### Target maximum zone-centre vibration frequency for Na2S (antifluorite): search over share of S replaced by Se

Task: find the share of S replaced by Se at which the maximum zone-centre vibration frequency of Na2S (antifluorite) reaches 224 cm⁻¹, within 1 cm⁻¹. Each run calculates the maximum zone-centre vibration frequency with PET-OMAD-S in UPET 0.3.1. Only the settings 0, 25, 50, 75 and 100 % are available for runs.

Starting at 50 %, the result is 231 cm⁻¹.

To find the direction from a result that is too high, a second run is made at 75 %, giving 224 cm⁻¹. This is within the tolerance, so the search ends.